The question is which of 16 crystals of space group P3m1 that contain selenium has a maximum zone-centre phonon frequency without LO shift of 767 cm⁻¹, within 20 cm⁻¹. The maximum zone-centre phonon frequency without LO shift is calculated for one candidate at a time, with PET-OMAD-S in UPET 0.3.1. We already have the mean nearest-neighbour distance of each candidate from earlier calculations. The values are as follows.

```
candidate     mean nearest-neighbour distance (Å)
BeCd3Se2S2                                   2.40
Cd2SeS                                       2.55
Cd3Hg3SeS5                                   2.54
LiBSe2                                       2.10
MgCu2SeS2                                    2.30
Zn6Te2SeS3                                   2.39
Mg3ZnSe4                                     2.52
Zn2SeS                                       2.35
Hg4Te2SeS                                    2.68
MgCd2Se3                                     2.60
Cd4Pb2Te3Se3                                 2.75
Mg4TeSe2S                                    2.55
Cd3HgSe4                                     2.64
Hg2SeS                                       2.57
Cd3Te2Se                                     2.72
Zn3Pb3Se5S                                   2.59
```

Earlier results for crystals of space group P3m1 that contain selenium help here. In them, mean nearest-neighbour distance and maximum zone-centre phonon frequency without LO shift mostly move in opposite directions. The choice of candidate follows from this. The search begins with Cd3HgSe4, which gives 191 cm⁻¹. This is below the target. A smaller mean nearest-neighbour distance should help. LiBSe2 has a mean nearest-neighbour distance of 2.10 Å, and its result is 773 cm⁻¹. This is within the tolerance of the target. This crystal is the one we were looking for.